### Matching a target effective electron mass across crystals of four elements

The goal is an effective electron mass of 0.24 mₑ, within 0.04 mₑ, among 15 crystals of four elements. We calculate candidates one by one with r2SCAN in the unnamed code. We start from the band gap of each candidate, which earlier calculations provide. These values appear in the table below.

<table>
<tr><th>candidate</th><th>band gap (eV)</th></tr>
<tr><td>La2AlInO6 (R-3)</td><td>4.91</td></tr>
<tr><td>CaZnSi2O6 (C2/c)</td><td>4.98</td></tr>
<tr><td>BaNa2SiTe4 (I-42m)</td><td>1.39</td></tr>
<tr><td>ZnInTlO4 (R3m)</td><td>0.37</td></tr>
<tr><td>YSc2InN4 (I4/mmm)</td><td>1.03</td></tr>
<tr><td>Li2TaSbO6 (R-3)</td><td>3.78</td></tr>
<tr><td>La4C4S3O (Cm)</td><td>2.28</td></tr>
<tr><td>HgPbSeS (Pmm2)</td><td>0.55</td></tr>
<tr><td>AlGa3B2P6 (Cm)</td><td>1.16</td></tr>
<tr><td>NaMgGaO3 (C2/c)</td><td>2.95</td></tr>
<tr><td>Bi4AsIO4 (C2/m)</td><td>0.55</td></tr>
<tr><td>GaIn2AsP2 (Cc)</td><td>0.97</td></tr>
<tr><td>Na2TaNbO6 (P4/mmm)</td><td>2.13</td></tr>
<tr><td>YSc3InN5 (R3m)</td><td>0.88</td></tr>
<tr><td>Mg4ZnCd2O7 (Cm)</td><td>1.87</td></tr>
</table>

For crystals of four elements, earlier results link a larger band gap to a larger effective electron mass in most cases, and we pick candidates accordingly.

First comes AlGa3B2P6, with a result of 0.37 mₑ.

We need a lower result, so we take YSc3InN5, with a smaller band gap of 0.88 eV. The calculation gives 0.39 mₑ.

The result for YSc3InN5 moves away from the target, against the rule of thumb, so the band gap does not decide everything. Since the value is too high, we try HgPbSeS, which has a smaller band gap (0.55 eV). It gives 0.25 mₑ.

This is the crystal we look for, and no further candidates are needed.